This entry determines the strain along [010] under uniaxial stress at which ZrHfTi2O8 (C222) attains a minimum direct gap of 2.194 eV, within a tolerance of 0.010 eV. The calculations use PBEsol and were run in GPAW 26.7.0. The crystal structures had previously been relaxed with r2SCAN, and these calculations were made on the relaxed structures. It should be understood that results can be obtained solely at -3, -1.5, 0, +1.5 and +3 %.

The search begins at 0 %, where the value obtained is 2.245 eV. The value exceeds the target. One run alone does not indicate the direction of change, so a further run follows at -3 %, giving 2.131 eV. On a linear estimate from the preceding two runs, the target should be met near -1.3 %. The next run is at -1.5 %, the nearest setting available, and gives 2.188 eV. This value lies within the tolerance, so no further runs are needed.